Status of the search among crystals of space group Cm that contain phosphorus for a wanted minimum direct gap

The question is which of 15 crystals of space group Cm that contain phosphorus has a minimum direct gap of 1.307 eV, within 0.030 eV. I answer it by calculating the candidates one after another with PBEsol in the unnamed plane-wave code. For each candidate, the formation energy from earlier calculations is listed below.

| candidate | formation energy (eV/atom) |
|---|---|
| Ga4AsP3 | −0.38 |
| Ga5InP6 | −0.37 |
| Al2InAsP2 | −0.42 |
| Al4SbAs2P | −0.36 |
| B3SbAsP | 0.02 |
| AlGa4InAs2P4 | −0.36 |
| AlInBP3 | −0.23 |
| Al5BP6 | −0.47 |
| AlB5As2P4 | −0.18 |
| Al3In5As4P4 | −0.29 |
| Sc3GaP4 | −0.74 |
| Al3SbAsP | −0.35 |
| Al5Ga3As4P4 | −0.23 |
| AlGaIn4P6 | −0.29 |
| Al2In3SbP4 | −0.26 |

I used a trend from earlier results for crystals of space group Cm that contain phosphorus. Those with a higher formation energy mostly have a smaller minimum direct gap.

Starting with AlGaIn4P6, I get 0.963 eV for the minimum direct gap. The value is too low. So the next pick is Al2InAsP2, whose formation energy is lower, at −0.42 eV/atom. It gives 1.592 eV. The value is above the target. I therefore chose Al3SbAsP, with its higher formation energy of −0.35 eV/atom, and got 0.786 eV. From a linear estimate over the last two runs, the formation energy should be about −0.40 eV/atom. The closest remaining candidate is Ga4AsP3 at −0.38 eV/atom, which gives 1.325 eV. This is the crystal I was looking for, so the search ends after four runs.